The goal is a transverse strain of -0.46 % for W3Mo2 (Fmmm), within 0.05 %. We change the strain along [001] under uniaxial stress and calculate the transverse strain with PBEsol, using VASP. The available settings are -1.5, -0.75, +0.75 and +1.5 %. No other values can be used.

First we calculate at -0.75 %. This gives 0.23 %.

The current value is too high. Because a crystal that is stretched in one direction usually shrinks across it, the next setting is +1.5 %. This run gives -0.44 %.

The result is within the tolerance. The search is done.